# Search over thickness of a film with (010) faces for a chosen minimum direct gap of Hg2SeS (Cm)

Using PBEsol in Quantum ESPRESSO 7.5, I searched for the thickness of a film with (010) faces at which Hg2SeS (Cm) has a minimum direct gap of 0.669 eV, to within 0.040 eV. The available runs cover 4.3, 6.4, 8.5 and 10.6 Å and nothing in between.

At 6.4 Å the result is 1.180 eV. Since the result is too high and one point gives no direction, I add a run at 4.3 Å. It gives 1.419 eV. Wrong direction. At 10.6 Å, on the other side, the result is 0.669 eV. So the answer is 10.6 Å, where the value is 0.669 eV, close enough to 0.669 eV. I needed three runs.